Finding the biaxial strain in the (001) plane that gives SiSn (Cm) a chosen strain normal to the plane

The aim here is to find the biaxial strain in the (001) plane at which SiSn (Cm) has a strain normal to the plane of 0.98 %, within 0.10 %. The strain normal to the plane was calculated with r2SCAN in the unnamed code. Runs could be performed only at -1.5, -0.75, +0.75 and +1.5 %.

A first run at +1.5 % gives -0.96 %.
Our value is too low. We know that a crystal that is stretched in a plane usually gets thinner across it, so the next setting to try is -0.75 %, and it yields 0.50 %.
Fitting a straight line to the last two points gives an estimate of about -1.49 %. The next run is at the nearest available setting, -1.5 %, and gives 1.02 %.
This is within the tolerance of the target, and the search ends here.